## Screening crystals that contain cadmium for a prescribed mean nearest-neighbour distance

To identify which of 15 crystals that contain cadmium has a mean nearest-neighbour distance of 2.521 Å within 0.050 Å, we compute the mean nearest-neighbour distance of individual candidates sequentially with PBEsol in SIESTA. The candidates and their known mean atomic mass are listed as follows.

| candidate | structure | mean atomic mass (u) |
|---|---|---|
| MnZnCd2Te4 | Cm | 106.94 |
| MgZn3Cd2O6 | P1 | 45.10 |
| CdPb3Te2SeS | P1 | 137.53 |
| Cd2SnPb5Te6Se2 | Fmmm | 143.94 |
| MgCd3O4 | Pm-3m | 53.19 |
| Cd4SiSnO8 | P2/m | 51.74 |
| MgZn3Cd2O6 | R3 | 45.10 |
| CdSiN2 | R-3m | 42.13 |
| MnCdTe2 | R3m | 105.64 |
| MgCd4O5 | R-3m | 55.39 |
| Cd3Te2S | I4/mmm | 104.08 |
| MnInCdCu | P4mm | 86.43 |
| ZnCdC2O6 | R-3 | 29.78 |
| CdS | wurtzite | 72.23 |
| CaCd | CsCl type | 76.24 |

As earlier results for crystals that contain cadmium show, candidates whose mean atomic mass is higher usually have a mean nearest-neighbour distance that is larger as well. The search is steered by this trend.

We begin with MnInCdCu, for which the mean nearest-neighbour distance comes out as 2.750 Å. This result is too high, so a crystal with a lower mean atomic mass is chosen next: CdS, with a mean atomic mass of 72.23 u. It gives 2.528 Å. With this result, the desired crystal has been found after two runs in total.